Band gap of KMgF3 (cubic perovskite) as a function of biaxial strain in the (110) plane

LDA calculations in FLEUR locate the biaxial strain in the (110) plane that gives KMgF3 (cubic perovskite) a band gap of 6.683 eV, within 0.010 eV. The structures are relaxed with PBE first and then used as they are. We can run calculations only at -1, -0.5, 0, +0.5 and +1 %.

At −1 %, the first run yields 6.722 eV. The search opens at the extreme end of the range, and the result there is too high. That leaves settings on one side only. We run −0.5 % next and obtain 6.676 eV. The result lies within the tolerance, which ends the search after two runs. Exactly 6.683 eV falls at approximately −0.576 % when we interpolate between runs.